# Finding the pressure at which Ga5As3N2 (Imm2) has the wanted lattice parameter b

Using PET-MAD-S 1.6 in UPET, we search for the pressure that brings the lattice parameter b of Ga5As3N2 (Imm2) to 18.5864 Å, accepting any result within 0.0300 Å. The available settings are 0, 3, 6 and 12 GPa, and any answer must come from this list.

A first run at 0 GPa yields 18.7940 Å. Our current value was too high. Physics helps here: pressure usually shortens the lattice parameters. That fixes the side of the next setting, 6 GPa, and the run there gave 18.5191 Å. The target is now bracketed by 0 GPa and 6 GPa. A run at 3 GPa, in between, gives 18.6447 Å. The target of 18.5864 Å lies between the results for 3 GPa and 6 GPa, which are neighbouring settings, but neither result falls within the tolerance. The closest is 3 GPa, at 18.6447 Å. A straight line between the two results reaches the target at about 4.4 GPa.